Finding a target substitution energy among bismuth-doped crystals that contain germanium

Which of 13 bismuth-doped crystals that contain germanium has a substitution energy of 1.51 eV, within 0.08 eV? This is answered by calculating the substitution energy of one candidate at a time, with PBEsol in GPAW 26.7.0. Previous calculations provide the distance to the site's neighbours of each candidate. They are summarised in the table below.

| candidate | crystal structure | defect | mean distance to neighbours (Å) |
|---|---|---|---|
| SnGeSiC | P3m1 | Bi-doped, cell of 36 atoms | 2.460 |
| Ge2TeSe | R3m | Bi-doped, cell of 32 atoms | 2.919 |
| GeTe | R3m | Bi-doped, +1% biaxial strain in the (0001) plane, cell of 32 atoms | 2.950 |
| GeSb2Te3Se | – | Bi-doped, sheet, cell of 28 atoms | 2.806 |
| SiGe2Pb | P-4m2 | Bi-doped, cell of 32 atoms | 2.785 |
| SrGaGeH | P3m1 | Bi-doped, cell of 36 atoms | 2.539 |
| SiGe2 | I-4m2 | Bi-doped, cell of 30 atoms | 2.704 |
| MnGeO3 | R-3 | Bi-doped, cell of 40 atoms | 2.290 |
| SiGe | wurtzite | Bi-doped, cell of 36 atoms | 2.649 |
| Ge3SnSe8 | P-4 | Bi-doped, cell of 24 atoms | 2.747 |
| Si3Ge4Sn | Cm | Bi-doped, cell of 32 atoms | 2.705 |
| Si2Ge2SnC | P3m1 | Bi-doped, cell of 24 atoms | 2.669 |
| MgGeP2 | I-42d | Bi-doped, cell of 32 atoms | 2.665 |

Among bismuth-doped crystals that contain germanium, earlier results suggest that the substitution energy mostly falls as the distance to the site's neighbours rises. The search uses this to choose the next candidate.

Bi-doped MnGeO3 is calculated first, with a result of 2.84 eV.

The last result is too high, so a crystal with a larger distance to the site's neighbours is next: Bi-doped SiGe, whose distance to the site's neighbours is 2.649 Å. It gives 1.51 eV.

The search stops here, since this crystal is the one that was looked for.